Worked example: which of the crystals of four elements has the wanted maximum zone-centre phonon frequency without LO shift

Problem: which of 9 crystals of four elements has a maximum zone-centre phonon frequency without LO shift of 796 cm⁻¹, within 20 cm⁻¹? We calculate the maximum zone-centre phonon frequency without LO shift one candidate at a time, with PBE in VASP. Before starting, we collect the mean nearest-neighbour distance of each candidate. These results come from earlier calculations and appear in the table below.

| candidate | mean nearest-neighbour distance (Å) |
|---|---|
| Ca2TiGeO6 (R3) | 1.99 |
| ZnInNiSb (P3m1) | 2.60 |
| B4AsPN2 (P3m1) | 1.72 |
| NaSn2BiO6 (P4mm) | 2.13 |
| B4SbAs2P (P-42m) | 2.06 |
| MgHgTeSe (P3m1) | 2.72 |
| MgZn2SeS2 (I-4m2) | 2.41 |
| CsRb3Br2Cl2 (I4/mmm) | 3.45 |
| Ag2SnAs2S6 (P-3) | 2.37 |

Earlier results give us a guide for crystals of four elements. In them, the mean nearest-neighbour distance and the maximum zone-centre phonon frequency without LO shift mostly move in opposite directions. So a larger mean nearest-neighbour distance points to a lower maximum zone-centre phonon frequency without LO shift.

1. Step 1: calculate ZnInNiSb. The result is 212 cm⁻¹.
2. We are below the target. We therefore move to a smaller mean nearest-neighbour distance. The candidate B4AsPN2 has 1.72 Å and gives 962 cm⁻¹.
3. The linear estimate gives a mean nearest-neighbour distance of 1.91 Å. The best match left is Ca2TiGeO6, at 1.99 Å. The calculation gives 656 cm⁻¹.

Consider the range that the search rule and the earlier results allow. The wanted mean nearest-neighbour distance lies between 1.72 Å and 1.99 Å. We check the untried candidates against this range. None of them falls inside it. The best result remains 656 cm⁻¹, obtained for Ca2TiGeO6.